Biaxial strain in the (001) plane as a control on the density of Ni2PdPtSi4 (Pm)

Using PBE in VASP 6.6.1, we look for the biaxial strain in the (001) plane that brings the density of Ni2PdPtSi4 (Pm) to 8.06 g/cm³, allowing a tolerance of 0.02 g/cm³. It should be kept in mind that the calculations were restricted to -2, -1, 0, +1 and +2 %.

At 0 %, the initial run returns 7.99 g/cm³.

The current value is too low, and the physics offers a clear guide here: stretching a crystal usually lowers its density. Following this, the search turns to -2 %, where the value is 8.14 g/cm³.

Fitting a straight line to the last two results gives an estimate of about -0.9 %. The nearest available choice is -1 %, where the calculation returns 8.07 g/cm³.

This meets the target of 8.06 g/cm³ within the tolerance, which concludes the search after three runs.